Finding a crystal with a wanted mean nearest-neighbour distance among crystals of space group P-43m

Target: a mean nearest-neighbour distance of 2.619 Å, within 0.020 Å, among 11 crystals of space group P-43m. Candidates are computed one by one using PET-OMat-S+D3(BJ) in UPET 0.3.1. Each candidate with its known mean atomic mass:

| candidate | mean atomic mass (u) |
|---|---|
| SiSn3C4 | 54.0 |
| Mg4Se3S | 45.8 |
| Zn4TeSe3 | 78.3 |
| Zn4Te3Se | 90.4 |
| Cd4Se3S | 89.8 |
| Pb4Te3Se | 161.3 |
| Ga3InP4 | 56.0 |
| Zr3SiO8 | 35.8 |
| Mg3PbSe4 | 74.5 |
| Hg4Se3S | 133.9 |
| Al4As3P | 45.5 |

For crystals of space group P-43m, earlier results mostly pair a higher mean atomic mass with a larger mean nearest-neighbour distance, and this guides the search.

1. The first candidate is Pb4Te3Se, with a mean nearest-neighbour distance of 3.026 Å.
2. Since the value is too high, we pick Zn4Te3Se with its lower mean atomic mass (90.4 u) and obtain 2.544 Å.
3. Too low. Next is Hg4Se3S, with the higher mean atomic mass of 133.9 u, giving 2.616 Å.

The target, 2.619 Å, is met within tolerance, so the search ends with this crystal after three runs.